### Finding the right strain along [001] under uniaxial stress for a target volume per atom of BaSrZr2O6 (Amm2)

The question here: at what strain along [001] under uniaxial stress does the volume per atom of BaSrZr2O6 (Amm2) reach 14.426 Å³, within 0.005 Å³? We answer it with PBEsol calculations in VASP. Only the settings -0.5, 0, +0.5 and +1 % can actually be computed here.

Starting at 0 %, we obtain 14.392 Å³.

The current value is too low. From physics, stretching a crystal usually gives it more volume, so the search moves on to +0.5 %. The result is 14.425 Å³. This lands close enough to 14.426 Å³, and we stop.